Question: what strain along [010] under uniaxial stress gives Ta2Nb2TeC2S (Pmm2) a volume per atom of 15.00 Å³, within 0.01 Å³? Runs at several settings with PET-MAD-S 1.6 in UPET 0.3.1 answer it. The calculations are limited to 0, +1, +2 and +3 %, and no other settings are possible.

At 0 % the result is 14.89 Å³. Current value: too low. Because stretching a crystal usually gives it more volume, the search moves toward +2 %. Result: 14.99 Å³. That is close enough to the target 15.00 Å³, and the search ends after two runs.